## Finding a crystal with a chosen transverse speed of sound among crystals of four elements

The question here is which of 13 crystals of four elements has a transverse speed of sound of 3.3 km/s, within 0.1 km/s. We calculate the transverse speed of sound for one candidate at a time, using PBEsol in GPAW 26.7.0.

Below are the candidates together with their known mean atomic mass.

```
candidate    structure  mean atomic mass (u)
SrHf2PbO6       P4/mmm                  74.8
TaCu3As2I2        Cmm2                  96.9
CaAlAsO         P6_3mc                  39.5
Ba2TaAlO6       P4/mmm                  57.9
LiGaSeS             Cm                  46.9
AgBi2S3Br       P2_1/m                 100.3
Cs2CdPbBr6       Fm-3m                 106.5
Cs2TeBr3Cl3        R3m                  82.2
ZnHgTeSe          Pmm2                 118.1
Al2In2BiP3        Amm2                  73.2
Hf2GeSnO8         P2/m                  56.4
Sc2AsPO8         I-4m2                  27.0
In3AuSb2Te2      P-4m2                 130.0
```

In crystals of four elements, as earlier results show, the transverse speed of sound mostly decreases as the mean atomic mass becomes higher. This served as our guide in the search.

1. Our first candidate, Hf2GeSnO8, gives a transverse speed of sound of 3.6 km/s.
2. The result is above the target. We therefore pick Ba2TaAlO6, whose mean atomic mass is higher at 57.9 u, and obtain 3.9 km/s.
3. Here the result for Ba2TaAlO6 went against the trend in mean atomic mass, moving away from the target. We take this into account and continue. To bring the value down, we take SrHf2PbO6, which has a higher mean atomic mass (74.8 u). This gives 3.3 km/s.

Since this crystal meets the target, we stop here.